Which of these 12 crystals of space group I-4m2 has a volume per atom of 25.916 Å³, within 0.600 Å³? To find out, we calculate the volume per atom candidate by candidate, with r2SCAN in VASP 6.6.1. The table below lists the mean atomic mass of each candidate, which is already known.

| candidate | mean atomic mass (u) |
|---|---|
| BaCuRuAs2 | 90.4 |
| ZnHg2S3 | 93.8 |
| ScAlIn2N4 | 44.7 |
| Sc3Ga5N8 | 37.2 |
| NbSi2C3 | 30.9 |
| Si5GeC4 | 26.1 |
| MgCd4Se5 | 86.9 |
| Al2InAsP2 | 50.9 |
| Al2GaSb2P | 66.4 |
| GaIn2As2P | 80.0 |
| Al2Ga3N5 | 33.3 |
| MgAl2Ga | 37.0 |

To choose among the candidates, we use a trend seen in earlier results for crystals of space group I-4m2: those with a higher mean atomic mass mostly show a larger volume per atom.

Our starting candidate is Sc3Ga5N8. Its volume per atom turns out to be 12.598 Å³.

That lies below the target, so we look for a higher mean atomic mass. The choice is MgCd4Se5, whose mean atomic mass is 86.9 u, and the result is 28.341 Å³.

The last two results give a linear estimate. The target should lie at a mean atomic mass of about 79.2 u. Among those left, GaIn2As2P is closest at 80.0 u. It yields 25.602 Å³.

The result lies within the tolerance, which makes this the crystal sought. No further candidates need to be checked.